# Ge (diamond): setting the mean nearest-neighbour distance by strain along [001] under uniaxial stress

The question is which strain along [001] under uniaxial stress brings the mean nearest-neighbour distance of Ge (diamond) to 2.5008 Å, within 0.0008 Å. Calculations with PBE in GPAW 26.7.0 answer it. The set of possible settings is limited to -2, -1, 0, +1 and +2 %.

Starting at 0 % yields 2.4972 Å.

The value so far is too low. It is known that stretching a crystal usually moves its atoms apart. This points to +2 %. The run there gave 2.5056 Å.

A straight line through the last two results points to roughly +0.9 %. The next run uses +1 %, the nearest setting. It yields 2.5012 Å.

This meets the target of 2.5008 Å within the tolerance. The search stops after three runs.